Among 12 crystals that contain cadmium, a crystal with a band gap of 0.582 eV, within 0.050 eV, was sought. Candidates were calculated one after another using PBE+D3 in GPAW 26.7.0.

For each candidate, formation energy was available from earlier calculations and is shown here.

```
candidate	structure	formation energy (eV/atom)
CdAg	CsCl type	-0.15
CdSe	rock salt	-0.53
CdS	NiAs type	-0.58
CdS	wurtzite	-0.73
Be2CdHgS4	P3m1	-0.66
ZnCdTe2	P3m1	-0.41
CdSe	NiAs type	-0.49
MgCd2Te3	P3m1	-0.57
CdSe	zinc blende	-0.62
Zn3CdTe2SeS	Cm	-0.55
Ca2CdHgS4	P3m1	-1.19
CdHgBr4	P-4m2	-0.82
```

In earlier results for crystals that contain cadmium, a smaller band gap was mostly found where the formation energy was higher. This trend guided the search.

CdSe (NiAs type) was calculated first and gave 0.000 eV. The result was below the target, so the next candidate had a lower formation energy. This was CdS (wurtzite) (-0.73 eV/atom), which gave 1.188 eV. A straight line through the last two results put the target at a formation energy of about -0.61 eV/atom. Of the remaining candidates, CdSe (zinc blende) came nearest, with -0.62 eV/atom, and it gave 0.585 eV. This crystal met the tolerance, and the search ended with it. In total, three runs were made.